### Search among crystals that contain zirconium for a specified minimum direct gap

Among 12 crystals that contain zirconium, the one with a minimum direct gap of 1.634 eV, within 0.200 eV, was sought. The minimum direct gap was calculated for one candidate at a time with G0W0@PBE in ABINIT. Prior to these calculations, the structures were relaxed with PBEsol. The mean atomic mass of each candidate is already known and is listed below.

```
candidate,structure,mean atomic mass (u)
ZrHfO4,P-4m2,56
ZrO2,fluorite,41
ZrCoBi,half-Heusler,120
SrZrO3,cubic perovskite,45
ZrSnO4,Cmmm,46
ZrO2,rutile,41
ZrSiO4,F-43m,31
ZrPtGe,half-Heusler,120
ZrTiO4,P-4m2,34
ZrTiO4,Cmmm,34
ZrHfS4,Cmmm,66
ZrO2,P4_2/mnm,41
```

In the search, use was made of the tendency, seen in earlier results for crystals that contain zirconium, of a higher mean atomic mass to go mostly with a smaller minimum direct gap.

The calculation for ZrO2 (P4_2/mnm), taken first, gave 5.098 eV. A crystal with a higher mean atomic mass was needed after this high value, and ZrCoBi, at 120 u, was calculated, giving 1.766 eV. This crystal is thus the one that was looked for, and no further candidates were calculated.